The aim is to find the thickness of a film with (110) faces at which the mean nearest-neighbour distance of MgCuSb (half-Heusler) reaches 2.6128 Å, within 0.0030 Å. Calculations with r2SCAN in VASP 6.6.1 are used. Only the settings 4.4, 6.5, 8.7 and 10.9 Å are accessible to the calculations.

Starting at 6.5 Å, the result is 2.6027 Å. The value is too low. With a single run the direction is unclear, so a second run is made at 8.7 Å. It gives 2.6036 Å. The last step went the right way but not far enough, so 10.9 Å is next. It gives 2.6141 Å. This lies within the tolerance, and the search is complete.